**Strain along [001] under uniaxial stress that gives ScGeSbSe4 (I-4m2) the wanted volume per atom**

The workflow varies the strain along [001] under uniaxial stress for ScGeSbSe4 (I-4m2). It stops when the calculated volume per atom is within 0.050 Å³ of 25.511 Å³. All runs use PET-OMat-S in UPET 0.3.1. Runs are possible only at the following settings: -2.4, -1.2, 0, +1.2 and +2.4 %.

A first calculation is made at 0 %. It returns 25.277 Å³. The value so far is too low. Since stretching a crystal usually gives it more volume, the next setting is taken from the side this points to. That setting is +2.4 %. It gives 25.772 Å³. A linear estimate from the last two runs puts the target near +1.1 %. The closest setting that can be used is +1.2 %. It gives 25.521 Å³. This value lies within the tolerance. The search is complete after three runs.